# ReMoTe4 (P-6m2) and pressure: a step-by-step search for a wanted lattice parameter a

Our question is at what pressure the lattice parameter a of ReMoTe4 (P-6m2) reaches 3.44 Å, allowing a tolerance of 0.01 Å. To answer it, we run calculations with rev-vdW-DF2 in VASP. Only 0, 2, 4, 6 and 8 GPa are available as settings for the runs, and any answer must be chosen from among them.

At 0 GPa, the starting point of the search, the result is 3.59 Å. Since the result so far is too high and since pressure usually shortens the lattice parameters, the sensible next step is 4 GPa. Running it gives 3.49 Å. Using a straight line through the last two points, we estimate that the target lies at about 6.0 GPa. The run at 6 GPa, the nearest available setting, yields 3.44 Å. The result lies within the tolerance, which means the search is finished. Reaching 3.44 Å took three runs.

All the runs from this walk-through are gathered in the next table, listed from first to last.

\begin{tabular}{lr}
\hline
pressure (GPa) & a (Å) \\
\hline
0 & 3.59 \\
4 & 3.49 \\
6 & 3.44 \\
\hline
\end{tabular}